### Searching among crystals that contain germanium for a crystal with a chosen minimum direct gap

Which of 15 crystals that contain germanium has a minimum direct gap of 1.952 eV, to within 0.200 eV? The minimum direct gap is calculated for one candidate after another with HSE06 in the unnamed plane-wave code. These results rest on structures relaxed earlier with r2SCAN. The table gives the known mean atomic mass of every candidate.

```
candidate             mean atomic mass (u)
ZnGeN2 (Pna2_1)                      41.51
Cd2SiGeN4 (I-4)                      47.70
Cd2Ge2Sb3P (C2)                      95.79
La2MgGeO6 (R-3)                      47.07
Ge3SnO8 (Pmmm)                       38.72
BeGeAs2 (I-42d)                      57.87
Si3GeO8 (Cmmm)                       23.74
Mg2Ge2Sb3P (C2)                      73.77
MgGe2TeO6 (Fm-3m)                    39.32
Sr2SiGeO6 (Fm-3m)                    37.19
SiGe3O8 (Pmmm)                       31.16
Sc2Ge2O7 (C2/m)                      31.56
Si7Ge5 (P3m1)                        46.65
SiGe5N8 (R-3m)                       35.95
MgGeAsP (I2_12_12_1)                 50.71
```

For crystals that contain germanium, earlier results indicate that minimum direct gap mostly falls where mean atomic mass is higher. The search uses this to pick candidates.

A first calculation on ZnGeN2 yields 3.257 eV. Since the result is too high, BeGeAs2 is chosen next for its higher mean atomic mass of 57.87 u, and it gives 1.713 eV. Next, MgGeAsP is chosen, since its mean atomic mass of 50.71 u lies nearest to the 55.34 u given by a straight line through the last two results. It gives 1.964 eV. Here the result is within the tolerance around the target 1.952 eV, so this is the crystal sought.